Which of 10 films with (11-20) faces that contain tellurium has an ionisation energy of 4.62 eV, within 0.04 eV? Candidates are calculated one by one with PBEsol in VASP 6.6.1. Candidates and their mean nearest-neighbour distance, from earlier calculations:

| candidate | crystal structure | film | mean nearest-neighbour distance (Å) |
|---|---|---|---|
| Zn2TeSe(11-20) | P3m1 | 6.2 Å | 2.443 |
| Cd4HgTe5(11-20) | R3m | 6.9 Å | 2.771 |
| CaPbTeS(11-20) | – | 9 Å, S at the surface | 2.832 |
| ZnHgTeSe(11-20) | P3m1 | 6.5 Å | 2.499 |
| Pb5TeSe2S2(11-20) | R-3m | 4.3 Å | 2.776 |
| SrGeTeO6(11-20) | P312 | 10.2 Å | 1.933 |
| Pb2TeS(11-20) | R-3m | 8.7 Å | 2.812 |
| MnZnTe2(11-20) | R3m | 6.5 Å | 2.610 |
| Cd2TeSe(11-20) | P3m1 | 4.4 Å | 2.614 |
| AlCuTe2(11-20) | P3m1 | 8.5 Å | 2.569 |

The choice rests on earlier results for films with (11-20) faces that contain tellurium. There, the ionisation energy is mostly lower where the mean nearest-neighbour distance is larger.

First up: Pb2TeS(11-20). Result: 4.73 eV. Too high. A crystal with a larger mean nearest-neighbour distance comes next: CaPbTeS(11-20), at 2.832 Å. It gives 4.59 eV. With this result, the crystal sought is identified.